Finding the right pressure for a chosen Debye temperature in BaSnO3 (cubic perovskite)

We look for the pressure that gives BaSnO3 (cubic perovskite) a Debye temperature of 527.34 K, within 3.00 K. Each run is a PBE calculation in VASP 6.6.1. Runs were possible at a fixed set of settings only. These were 0, 5, 10 and 20 GPa.

At 0 GPa, the calculation gives 487.24 K. The search began at an extreme setting. The result came out too low. Only settings on one side can raise it, so 5 GPa is next. The new value is 507.76 K. A straight line through the last two runs hits the target at about 9.8 GPa. The nearest available setting is 10 GPa. It gives 525.48 K. The target is reached, and the search ends after three runs.